### Selecting among crystals of space group P-4m2 by maximum zone-centre phonon frequency without LO shift

To find a crystal among 12 crystals of space group P-4m2 with a maximum zone-centre phonon frequency without LO shift of 336.5 cm⁻¹ to within 20.0 cm⁻¹, sequential MACE-MPA-0+D3(BJ) calculations were carried out in MACE 0.3.16. Earlier calculations had provided the volume per atom for every candidate, as summarised in the following table.

```
candidate      volume per atom (Å³)
Zr2Hf4SiGeO16                12.352
Zr2HfSiO8                    10.882
CdHgI4                       40.125
YAlN2                        13.886
GaIn3Bi2As2                  31.661
AlTlSb2                      32.562
Cd2TeSe                      31.834
Zr3HfS8                      20.249
ScNbO4                       10.633
AlInAs2                      25.511
YNbO4                        11.544
YTaO4                        11.436
```

Candidates were chosen according to earlier findings for crystals of space group P-4m2, in which a larger volume per atom mostly accompanied a lower maximum zone-centre phonon frequency without LO shift.

The calculation for CdHgI4, the first candidate, yielded 158.0 cm⁻¹. The value lay below the target, and the search moved to a smaller volume per atom. The candidate AlTlSb2, with a volume per atom of 32.562 Å³, gave 285.6 cm⁻¹. A linear estimate based on the last two results gave a volume per atom of about 29.545 Å³. The candidate GaIn3Bi2As2, with 31.661 Å³, was closest and resulted in 208.5 cm⁻¹. Against the expected tendency, GaIn3Bi2As2 gave a value further from the target. The volume per atom was therefore not the only factor, and the search went on. To raise the result, we selected AlInAs2, whose volume per atom of 25.511 Å³ was smaller, and obtained 337.6 cm⁻¹. This value fell within the tolerance, so the crystal was accepted and the search was concluded.